## Which share of Cd replaced by Zn gives MgCdTe2 (R3m) the desired volume per atom

We seek the share of Cd replaced by Zn that brings the volume per atom of MgCdTe2 (R3m) to 32.55 Å³. The tolerance is 0.20 Å³. Calculations use PBEsol in VASP. Calculations are available only at 0, 33.3, 66.7 and 100 %.

The first run, at 0 %, gives 33.80 Å³. The search began at an end of the available settings. That result exceeds the target. The next candidate is 66.7 %, on the only side left. It yields 31.60 Å³. Drawing a straight line through the last two results points to about 38 %. At the nearest setting, 33.3 %, the result is 32.67 Å³. The result lies within the tolerance. The search ends after three runs.